At what biaxial strain in the (001) plane does the maximum zone-centre phonon frequency without LO shift of ScAlIn2N4 (P2/m) come to 616.4 cm⁻¹, within 3.0 cm⁻¹? The runs below, done with PBE in the unnamed plane-wave code, answer this. I should say that runs are possible at -2, -1, 0, +1 and +2 % and at nothing in between.

I started at +2 %, which gave 590.1 cm⁻¹. The first run was at one end of the available settings, and its result came out too low. That leaves only the settings on one side, so the next run used 0 %, which gives 616.5 cm⁻¹. With 616.5 cm⁻¹ at 0 %, the target is met. In all, this took two runs. Between the runs, an interpolation puts exactly 616.4 cm⁻¹ at about +0.01 %.